### Pressure as a control on the mean nearest-neighbour distance of CaSc2NbO6 (R32)

The aim here is to find the pressure at which CaSc2NbO6 (R32) attains a mean nearest-neighbour distance of 2.003 Å, to within 0.001 Å. The mean nearest-neighbour distance is computed with PET-OMat-S in UPET 0.3.1. It should be kept in mind that the calculations were restricted to 0, 3, 6 and 9 GPa.

The first run, at 0 GPa, gives 2.014 Å. The current value is too high, and the physics offers a clear guide here: pressure usually brings the atoms closer together. Following this, the search turns to 6 GPa, where the value is 2.003 Å. With the result now inside the tolerance, the search ends. It required two runs in all.